In this section I try to find which of 11 crystals that contain scandium has an effective hole mass of 0.502 mₑ to within 0.050 mₑ, calculating the effective hole mass of one candidate after another with PBE+D3(BJ) in VASP 6.6.1. The table below gives the minimum direct gap for each candidate, taken from earlier calculations.

\begin{tabular}{lrr}
\hline
candidate & structure & minimum direct gap (eV) \\
\hline
LuScCl2O2 & P4mm & 4.24 \\
Sc2Br3Cl3 & R3 & 3.26 \\
ScSbTe2Se & P2\_1/m & 0.72 \\
Sc2Sb2Te3Se3 & Cm & 0.86 \\
LiScH2F2 & R3m & 3.08 \\
ScNbP2I2 & Pm & 0.77 \\
ScCl3 & R-3 & 3.81 \\
ScSbTe2Se & R3m & 0.79 \\
Sc2AlB3N6 & P-6 & 1.75 \\
ScCuI3Br & Cm & 0.47 \\
ScBi2SbSe6 & R3m & 0.43 \\
\hline
\end{tabular}

Among crystals that contain scandium, previous results suggest that when the minimum direct gap is larger, the effective hole mass is mostly larger too, so this relation was used to select candidates.

1. The search begins with ScSbTe2Se (P2_1/m), for which the calculation gives 0.364 mₑ.
2. The result is too low, which points to a larger minimum direct gap. The next candidate is therefore ScSbTe2Se (R3m), with a minimum direct gap of 0.79 eV, and it gives 0.490 mₑ.

Since this result lies within the tolerance, this crystal is the one being looked for, and the search was complete after two runs.